Here we search 13 crystals of three elements for a band gap of 2.470 eV, allowing 0.200 eV. The calculations use LDA in SIESTA and treat one candidate at a time. Earlier calculations provide the mean nearest-neighbour distance of every candidate, which we collect here.

\begin{tabular}{lrr}
\hline
candidate & structure & mean nearest-neighbour distance (Å) \\
\hline
Li3VO4 & Pnma & 1.78 \\
VMoGe4 & Pmc2\_1 & 2.55 \\
MgZnS2 & R-3m & 2.23 \\
GeSn4C & Imm2 & 2.48 \\
Al2BN3 & Immm & 1.86 \\
WMoO5 & Amm2 & 1.89 \\
TiVW & Imma & 2.65 \\
ZrSi2O6 & C222 & 1.65 \\
CdSn3Te4 & P-43m & 2.89 \\
ZrHfS4 & P4/nbm & 2.48 \\
ZrVW & Imma & 2.75 \\
Ga2InP3 & Cm & 2.38 \\
ScInN2 & R-3m & 2.25 \\
\hline
\end{tabular}

To choose among the candidates, we use a trend seen in earlier results for crystals of three elements: those with a larger mean nearest-neighbour distance mostly show a smaller band gap.

We begin with TiVW, which gives 0.000 eV.

The result is below the target. We therefore choose a candidate with a smaller mean nearest-neighbour distance, namely MgZnS2 at 2.23 Å, and obtain 1.838 eV.

That lies below the target, so we look for a smaller mean nearest-neighbour distance. The choice is WMoO5, whose mean nearest-neighbour distance is 1.89 Å, and the result is 0.000 eV.

For WMoO5, the value went the wrong way, contrary to the rule of thumb. The mean nearest-neighbour distance evidently does not decide everything, and the search goes on. Since the value is too low, the next candidate should have a smaller mean nearest-neighbour distance. We take ZrSi2O6, with 1.65 Å, which gives 4.983 eV.

From a linear estimate based on the last two runs, the target should lie at a mean nearest-neighbour distance near 1.77 Å. The closest candidate left is Li3VO4, with 1.78 Å. Its result is 3.925 eV.

The last two results give a linear estimate. The target should lie at a mean nearest-neighbour distance of about 1.96 Å. Among those left, Al2BN3 is closest at 1.86 Å. It yields 2.496 eV.

The result lies within the tolerance, which makes this the crystal sought. No further candidates need to be checked.